Matching a target density among crystals of space group Pnma

Here we search 10 crystals of space group Pnma for a density of 13.4 g/cm³, to within 0.2 g/cm³. Each candidate is calculated in turn with r2SCAN, using the unnamed plane-wave code.

Already known for all candidates is the mean atomic mass, listed below.

\begin{tabular}{lr}
\hline
candidate & mean atomic mass (u) \\
\hline
TiB & 29.34 \\
SnS & 75.38 \\
PtGe & 133.86 \\
NiGe & 65.66 \\
SnSe & 98.84 \\
Al3Ni & 34.91 \\
TiSe & 63.42 \\
Ni2Si & 48.49 \\
PbF2 & 81.73 \\
ZrGe & 81.93 \\
\hline
\end{tabular}

Previous results for crystals of space group Pnma point to a simple pattern. Where the mean atomic mass is higher, the density is mostly higher as well, and the search follows that. We start with TiB. Its density comes out at 4.6 g/cm³. That is too low, so a crystal with a higher mean atomic mass is next: SnSe, whose mean atomic mass is 98.84 u. It gives 5.8 g/cm³. Too low, so the next pick has a higher mean atomic mass. That is PtGe, at 133.86 u, and it comes out at 13.5 g/cm³. This is the crystal we were looking for, found after three runs.